Using VASP with PBE, a series of runs for ZrMoN2 (P-6m2) was made to locate the strain along [1-100] under uniaxial stress that gives a transverse strain of -0.330 % to within 0.030 %. Only the settings -1, -0.5, +0.5 and +1 % were accessible in the calculations.

Starting at -1 %, the calculation yields 0.317 %. The value obtained so far is too high. Since a crystal that is stretched in one direction usually shrinks across it, the next run uses -0.5 %, which gives 0.160 %. From a straight line through the two most recent results, the target should be met at roughly +1.06 %. At +1 %, the nearest available setting, the result is -0.316 %. The result meets the target of -0.330 % within the tolerance, which ends the search.